Using PBE in Quantum ESPRESSO, we calculate the work function of 9 sheets that contain zirconium one after another until one reaches 5.33 eV within 0.04 eV.

Earlier calculations provide the mean nearest-neighbour distance for every candidate, as the following table shows.

| candidate | mean nearest-neighbour distance (Å) |
|---|---|
| ZrTeSe | 2.7623 |
| Zr2HfSn3Se12 | 2.7086 |
| ZrHfTe2Se2 | 2.7655 |
| ZrHfTe2S2 | 2.6701 |
| ZrTi2Se6 | 2.5916 |
| ZrHf2Sn3Se12 | 2.7067 |
| Zr2HfTiTe8 | 2.8523 |
| Zr2HfMoTe8 | 2.8443 |
| ZrTiTe2Se2 | 2.6831 |

Earlier results for sheets that contain zirconium show that those with a larger mean nearest-neighbour distance mostly have a smaller work function, and this trend guides the choice among the candidates.

For ZrHfTe2S2, the first candidate, we obtain a work function of 5.04 eV.

Since the result is too low, the next candidate has a smaller mean nearest-neighbour distance. For ZrTi2Se6 (2.5916 Å), we obtain 5.31 eV.

With this result, the search finds the crystal that matches the target of 5.33 eV.